# Screening crystals that contain germanium by longitudinal speed of sound

We searched 13 crystals that contain germanium for a longitudinal speed of sound of 5.18 km/s within 0.10 km/s, running MACE-MPA-0 in MACE 0.3.16 on one candidate at a time.

Below is the mean atomic mass of each candidate, which was known before the search.

| candidate | structure | mean atomic mass (u) |
|---|---|---|
| MgCdGe2O6 | R3 | 37.80 |
| Zn2GeO3 | C2 | 41.90 |
| Ni3PtSi3Ge | Pm | 66.01 |
| Pt2SiGe | Pmn2_1 | 122.72 |
| Ge3Sn2C | P3m1 | 77.89 |
| SiGe5N8 | R-3m | 35.95 |
| NiPt5SiGe2 | Pm | 134.16 |
| Pt4SiGe3 | Pm | 128.29 |
| CaCu2GeTe4 | Aem2 | 93.77 |
| ZrHfGe2O8 | I-4m2 | 45.25 |
| Si2GeSnPbC3 | Pm | 61.34 |
| FePtSiGe | P2_1 | 87.91 |
| Ni4SiGe3 | I4mm | 60.09 |

In earlier results for crystals that contain germanium, the longitudinal speed of sound was mostly lower when the mean atomic mass was higher. The candidates were chosen with this in mind.

For the first candidate, Pt4SiGe3, the longitudinal speed of sound came out as 4.11 km/s. This was too low, so the next candidate had a lower mean atomic mass: CaCu2GeTe4, at 93.77 u. It gave 2.99 km/s. Against the rule, the result for CaCu2GeTe4 was further from the target. Factors other than the mean atomic mass played a part, and the search went on. Since the result was too low, we chose Zn2GeO3, with a lower mean atomic mass of 41.90 u. It gave 5.22 km/s. This was the crystal being looked for, and the search ended there.